With PBE in VASP, the volume per atom of 9 crystals that contain chromium is calculated in turn to find one within 0.30 Å³ of 7.87 Å³.

Known values of mean atomic mass for the candidates:

| candidate | structure | mean atomic mass (u) |
|---|---|---|
| CrFe12Si3 | Pm-3m | 50.40 |
| Cr2Ni3B6 | Amm2 | 31.36 |
| CrCo2WO8 | P2 | 40.14 |
| PrCr2GaC | Cmcm | 65.33 |
| Mg3Cr2Si | Fd-3m | 34.17 |
| VCr2N3 | R32 | 32.83 |
| CrFeBSb | Pmn2_1 | 60.10 |
| HfCrN2 | Imm2 | 64.62 |
| Sc2Cr5B2C2 | Pbam | 35.96 |

The choice is guided by earlier results for crystals that contain chromium: where the mean atomic mass is higher, the volume per atom is mostly larger as well.

For VCr2N3, the first candidate, the volume per atom is 8.25 Å³. This is more than the target, which points toward a lower mean atomic mass. Cr2Ni3B6, with 31.36 u, gives 7.95 Å³. This crystal is the one looked for, found after two runs.